Calculations with PBEsol in the unnamed code show at which shear strain between [1-100] and [0001] the minimum optical phonon frequency of TaB2 (P6/mmm) comes to 408 cm⁻¹, within 2 cm⁻¹. Only the settings 0, +1.8, +3.6 and +5.4 % are available for runs.

First, a run at +3.6 %. It gives 396 cm⁻¹. This value is too low. With only one run, the direction is open. A second run at +5.4 % gives 380 cm⁻¹. A linear estimate from the last two runs points to about +2.2 %. We run the closest setting, +1.8 %, and get 407 cm⁻¹. This meets the target of 408 cm⁻¹ within the tolerance. The search ends after three runs.